### Searching for a wanted shear modulus across crystals of three elements

We have 8 crystals of three elements, and we want to find one with a shear modulus of 163.11 GPa, within 5.00 GPa. The shear modulus is calculated with PET-MAD-S 1.6 in UPET, one candidate at a time.

The following table gives one value per candidate: its volume per atom, as found in earlier calculations.

```
candidate  structure  volume per atom (Å³)
Hf5C2N3       I4/mmm                 11.98
Ag3Pd3Sn2        R3m                 17.30
CdHgS2        P4/mmm                 20.68
Hf4TaN5       I4/mmm                 11.44
NbMo3N4        P-6m2                 10.24
Ba3PtO4       I4/mmm                 18.14
Rh2IrSn       I4/mmm                 15.12
Ru2SiGe         P2_1                 13.75
```

Earlier results for crystals of three elements show that those with a larger volume per atom mostly have a lower shear modulus. We can use this to guide our choice among the candidates.

We start with CdHgS2, whose shear modulus comes out as 27.25 GPa.

Too low. So the next pick has a smaller volume per atom. Hf5C2N3, with 11.98 Å³, gives 160.36 GPa.

That is within the tolerance, which means we have found the crystal we wanted.